We searched for the biaxial strain in the (001) plane that gave K2Se (antifluorite) a mean nearest-neighbour distance of 3.37 Å, within 0.01 Å. The calculations used r2SCAN in GPAW. The available settings were 0, +1.2, +2.4 and +3.6 %. No others could be used.

A first run at +1.2 % came out at 3.33 Å. We had a value that was too low. The physics was clear: stretching a crystal usually moves its atoms apart. So +3.6 % came next. Its result was 3.37 Å. The target of 3.37 Å was met at +3.6 %, with 3.37 Å. That took two runs.